Which of 9 crystals that contain phosphorus has a volume per atom of 18.8 Å³, within 0.3 Å³? To find out, the volume per atom is calculated for one candidate at a time with PBEsol in VASP. The following table gives the known mean atomic mass of each candidate.

```
candidate          mean atomic mass (u)
AlP (CsCl type)                      29
HgP (NiAs type)                     116
Ge2PbP2 (Cc)                         83
CaFe2P2 (I4/mmm)                     43
Al2SbP3 (P1)                         45
Ga2In2AsP3 (Cmm2)                    67
Ga8Sb5P3 (R3m)                       79
GaP (CsCl type)                      50
Ga2AsP (R3m)                         61
```

For crystals that contain phosphorus, earlier results suggest that the mean atomic mass and the volume per atom tend to rise together: a higher mean atomic mass mostly comes with a larger volume per atom. This guides the choice of candidates.

For the first candidate, HgP, the volume per atom is found to be 20.2 Å³.

That result is too high, so a crystal with a lower mean atomic mass comes next: Ge2PbP2, whose mean atomic mass is 83 u. It gives 22.9 Å³.

Ge2PbP2 brings the value further from the target, contrary to the guide. The mean atomic mass is therefore not all that counts, and the search continues. Since the value lies above the target, we turn to a crystal with a lower mean atomic mass, namely Ga2AsP with 61 u, and obtain 21.6 Å³.

Because the last value is too high, the next candidate should have a lower mean atomic mass. Al2SbP3, at 45 u, is chosen and yields 18.6 Å³.

This crystal is therefore the one the search was looking for.